**Adjusting the strain along [001] under uniaxial stress to obtain the required volume per atom in Al2AsP (P-4m2)**

The aim is to find the strain along [001] under uniaxial stress at which the volume per atom of Al2AsP (P-4m2) reaches 22.17 Å³, to within 0.02 Å³. This is answered with PBE calculations in SIESTA. The available runs are restricted to -3, -1.5, 0, +1.5 and +3 %.

A first calculation at −1.5 % returns 22.27 Å³. It is known that stretching a crystal usually gives it more volume. With the present value too high, the search therefore moves to −3 %, which returns 22.16 Å³. This falls within tolerance, so the search is complete after two runs.